This section determines the pressure at which Y (diamond) attains a density of 4.65 g/cm³, within 0.10 g/cm³, using PBE calculations carried out in the unnamed plane-wave code. Calculations are available at -1, 0, 0.3, 0.7, 1.5, 3, 5, 7.5 and 10 GPa and at no other settings.

At 0 GPa, the starting point, the result is 3.38 g/cm³.

With the current result too low, the next step follows from the fact that pressure raises the density. That step is 0.7 GPa, and its value is 3.56 g/cm³.

A straight line through the last two runs reaches the target at about 4.94 GPa. The nearest available setting is 5 GPa, which gives 4.71 g/cm³.

That is close enough to the target of 4.65 g/cm³, so no further run is needed.